The task: find, among 11 crystals that contain phosphorus, a crystal whose mean nearest-neighbour distance is 2.0044 Å within 0.0100 Å. We run PBE in VASP, one candidate at a time.

Here is the mean atomic mass of every candidate, which we know beforehand.

| candidate | mean atomic mass (u) |
|---|---|
| Ge3Sn3P8 (P-6) | 58.70 |
| GaIn5Sb4AsP (Cm) | 103.06 |
| Hf5P4C (I4/m) | 102.84 |
| B3SbP2 (Cc) | 36.02 |
| Ga2In3As4P (R3m) | 81.46 |
| Al4B2Sb4AsP (P3m1) | 60.21 |
| Ga2AsP (P2_1/m) | 61.34 |
| AlGaIn2P4 (Pm) | 56.28 |
| Mo2PN (P-6m2) | 59.22 |
| GaInP2 (Pmn2_1) | 61.62 |
| AlGa2Sb2P (Imm2) | 73.49 |

In earlier results for crystals that contain phosphorus, the mean nearest-neighbour distance was mostly larger where the mean atomic mass was higher. This tells us which candidate to try next. The first candidate is Ga2AsP, and its mean nearest-neighbour distance comes out as 2.3917 Å. Too high, which points to a lower mean atomic mass. B3SbP2, at 36.02 u, gives 2.0065 Å. That is close enough to 2.0044 Å. This crystal is the answer, and the search took two runs.